This search covers 8 crystals of the CsCl type that contain palladium and targets a linear thermal expansion coefficient at 300 K of 11.8 ×10⁻⁶/K within 0.3 ×10⁻⁶/K. The linear thermal expansion coefficient at 300 K is calculated for each candidate in turn, with PBEsol in VASP 6.6.1. Earlier calculations provide the following bulk moduli for the candidates.

| candidate | bulk modulus (GPa) |
|---|---|
| MgPd | 104.6 |
| LuPd | 112.6 |
| CaPd | 63.0 |
| CuPd | 185.2 |
| InPd | 136.9 |
| BePd | 192.3 |
| LiPd | 86.7 |
| ScPd | 125.0 |

In earlier results for crystals of the CsCl type that contain palladium, candidates with a higher bulk modulus were mostly those with a smaller linear thermal expansion coefficient at 300 K. This informs which one we try next.

Our first calculation, for ScPd, yields 13.2 ×10⁻⁶/K.

The result is above the target. Next is InPd, with a higher bulk modulus of 136.9 GPa, giving 17.1 ×10⁻⁶/K.

The result for InPd breaks the rule of thumb, a reminder that the bulk modulus is not the only factor. The search continues. To bring the value down, the search moves to a higher bulk modulus and takes BePd (192.3 GPa), which gives 10.8 ×10⁻⁶/K.

A linear estimate from the last two points suggests a bulk modulus near 183.5 GPa. Of those left, CuPd, at 185.2 GPa, comes closest and yields 12.0 ×10⁻⁶/K.

This crystal is the one we were looking for, and the search ends here after four runs.